Which of the 10 crystals of space group Immm has a density of 14.43 g/cm³, to within 0.40 g/cm³? Calculations with EAM in LAMMPS answer this, taking one candidate at a time. The mean atomic mass of each candidate, known beforehand, is given in the table.

| candidate | mean atomic mass (u) |
|---|---|
| CoMo3 | 86.7 |
| Ni2Pt | 104.2 |
| PdPt2 | 165.5 |
| Co2Ni2Cu | 59.8 |
| Pd3Pt2 | 141.9 |
| Ni2Cu3 | 61.6 |
| Al2Cu | 39.2 |
| AlW3 | 144.6 |
| CoNi5Pt2 | 92.8 |
| AgAu4 | 179.2 |

In earlier results for crystals of space group Immm, the density mostly rises with the mean atomic mass: a higher mean atomic mass goes with a higher density. The candidates are chosen accordingly.

1. The first run, on CoMo3, yields 9.62 g/cm³.
2. Since the value lies below the target, Pd3Pt2 is chosen for its higher mean atomic mass of 141.9 u. It yields 16.05 g/cm³.
3. The value is above the target, which calls for a lower mean atomic mass. Ni2Pt, at 104.2 u, gives 14.65 g/cm³.

The tolerance is met, and this crystal is the one looked for. The search took three runs.